This entry records a search for the pressure at which NbP (I4_1md) attains a lattice parameter a of 3.2849 Å to within 0.0010 Å, using MACE-MPA-0 in MACE. Calculations for this entry are available only at 0, 2.5, 5 and 7.5 GPa.

At 0 GPa, the starting point, the calculation yields 3.2956 Å.
So far the result is too high. It is known that pressure usually shortens the lattice parameters, so 5 GPa is the natural next step, and it gives 3.2749 Å.
A linear estimate from the last two results puts the target near 2.6 GPa, so the next run is at 2.5 GPa, the closest setting available, and gives 3.2846 Å.
This meets the target of 3.2849 Å within the tolerance, and the search is complete.